Calculations with PW91 in Quantum ESPRESSO 7.5 are made for one candidate at a time, to find which of 12 crystals that contain chlorine has a band gap of 4.4 eV within 0.2 eV. Prior to these calculations, the structures had been relaxed with PBE.

For every candidate, the mean atomic mass is already available, as listed below.

| candidate | structure | mean atomic mass (u) |
|---|---|---|
| ScAlCl6 | R-3 | 35.6 |
| KNaLi2I2Cl2 | R3m | 50.1 |
| ScAlBr2Cl4 | P-1 | 46.7 |
| Cs2GaAgCl6 | P-3m1 | 65.6 |
| Cs3Rb5Pb2Cl12 | R32 | 75.7 |
| CaCl2 | rutile | 37.0 |
| Hg2BiCl | R3m | 161.4 |
| MgCl2 | rutile | 31.7 |
| SrCl2 | rutile | 52.8 |
| Cd2BiCl | R3m | 117.3 |
| ScAlBr5Cl | P1 | 63.4 |
| Cd2AsCl | P3m1 | 83.8 |

Among crystals that contain chlorine, a smaller band gap is mostly seen where the mean atomic mass is higher, according to earlier results. This guides the selection.

The search starts with ScAlBr2Cl4, giving 2.1 eV.

Too low a value is obtained, so the search moves to a lower mean atomic mass. For MgCl2, with 31.7 u, the result is 4.5 eV.

The target value of 4.4 eV is reached with this crystal, after two runs in total.